A search of crystals of three elements for a given mean nearest-neighbour distance

The task is to find, among 13 crystals of three elements, one with a mean nearest-neighbour distance of 4.051 Å, within 0.040 Å. Candidates are calculated one by one with LAK in VASP 6.6.1.

For guidance, here is the known mean atomic mass of each candidate:

| candidate | structure | mean atomic mass (u) |
|---|---|---|
| In5Sb3P2 | I-4m2 | 100.13 |
| K3AuO | Pm-3m | 66.05 |
| TaNbSi2 | Pmmm | 82.51 |
| TaNbP2 | Imm2 | 83.95 |
| NaAgO | I4/mmm | 48.95 |
| NbAlO4 | C2/m | 30.65 |
| SrNbO3 | cubic perovskite | 45.70 |
| Cs6BiSb | P4/mmm | 141.03 |
| Sr3SnO | Pm-3m | 79.51 |
| HfGeO4 | Cmmm | 52.52 |
| TaMoN2 | P-3m1 | 76.23 |
| TaNbO4 | P2_1/c | 56.31 |
| Rb2PtSi2 | P-3m1 | 84.44 |

Among crystals of three elements, those with a higher mean atomic mass mostly have a larger mean nearest-neighbour distance. We use this trend to choose the next candidate.

The first candidate is NaAgO. Its mean nearest-neighbour distance comes out at 2.182 Å.

The value falls short. A higher mean atomic mass should help, so Cs6BiSb (141.03 u) is next. It gives 4.064 Å.

Its result lies within the tolerance of the target value, 4.051 Å. This crystal is the one sought.